The target is a volume per atom of 38.4 Å³ (within 0.2 Å³) for CsRbBr2 (P4/mmm). Calculations with SevenNet-l3i5 in SevenNet locate the required share of Cs replaced by K. Runs are available at 0, 33.3, 66.7 and 100 % and at no intermediate values.

Initially, at 100 %, the value is 35.1 Å³.

An initial calculation at the limit of the range gave a value below the target. Only settings in one direction are therefore left, and 33.3 % follows with 38.4 Å³. This value is within the tolerance, and the search stops here after two runs.